Which of the crystals that contain carbon reaches the wanted density?

Among 11 crystals that contain carbon, we look for a density of 5.062 g/cm³ within 0.300 g/cm³, running PBEsol calculations in VASP 6.6.1 for one candidate at a time.

The table below lists the mean atomic mass of each candidate, which is already known.

```
candidate          mean atomic mass (u)
SiSn2C (P-4m2)                     69.4
MgZr4GeC2 (P-6m2)                  60.7
Hf3VC2N2 (R3m)                     79.8
Sn2Se6C (C222)                     80.4
Ta3NbCN3 (Cm)                      86.2
ZrHf3SiCN2 (Pm)                    86.9
HfTiC2 (Cmmm)                      62.6
Sn5C3 (Cm)                         78.7
Si2SnC2 (Cm)                       39.8
Na2Sr2CS (P-6)                     44.2
Ta4C3 (R3m)                       108.5
```

Earlier results for crystals that contain carbon show that those with a higher mean atomic mass mostly have a higher density, and this guides the choice.

The search begins with ZrHf3SiCN2. Its density is 10.739 g/cm³. The result is too high, so we move to a crystal with a lower mean atomic mass: MgZr4GeC2, with 60.7 u. It gives 5.792 g/cm³. We are above the target and move to a lower mean atomic mass: Na2Sr2CS, at 44.2 u, yields 3.415 g/cm³. This report ends the search with no match. The results and the search rule narrow the mean atomic mass of the wanted crystal to a range from 44.2 u to 60.7 u. The candidates we have not yet tried all lie outside that range. Of the results we have, MgZr4GeC2's 5.792 g/cm³ comes closest.